# Mean nearest-neighbour distance of Ni3PdSi2Ge2 (Pm) as a function of biaxial strain in the (100) plane

Goal: find the biaxial strain in the (100) plane at which the mean nearest-neighbour distance of Ni3PdSi2Ge2 (Pm) equals 2.3226 Å to within 0.0006 Å. Method: LDA calculations in SIESTA. Only the following settings can be used in a run: 0, +0.8, +1.6 and +2.4 %.

We start at +1.6 %. The result is 2.3181 Å.

The next run uses +2.4 % and gives 2.3223 Å. This choice follows from two facts: the value so far is too low, and stretching a crystal usually moves its atoms apart.

This result is within the tolerance, and the search ends after two runs.